We now ask which of 9 crystals of space group Cc has a band gap of 5.20 eV, within 0.10 eV. The band gap is calculated with HSE06@PBE in GPAW 26.7.0, one candidate at a time. All structures had first been relaxed with r2SCAN, and the calculations were then done on those structures.

Each candidate comes with a known mean atomic mass, listed here.

| candidate | mean atomic mass (u) |
|---|---|
| SiGeSnTe6 | 109.4 |
| SiGeSnO6 | 35.0 |
| MgZnSiGeO6 | 28.6 |
| SiGeSnSe6 | 77.0 |
| Na3BSe2S | 38.5 |
| AlGa2As3 | 65.2 |
| LiAsSe2 | 60.0 |
| SiGeSnS6 | 45.8 |
| AlGaS3 | 38.6 |

For crystals of space group Cc, earlier results suggest a simple trend: the mean atomic mass and the band gap tend to move in opposite directions, so a higher mean atomic mass mostly means a smaller band gap. We let this trend guide the search.

The calculation for Na3BSe2S comes first and gives 3.24 eV.

The result is below the target. We therefore choose a candidate with a lower mean atomic mass, namely MgZnSiGeO6 at 28.6 u, and obtain 5.16 eV.

This is close enough to the target, so we have found the crystal in question.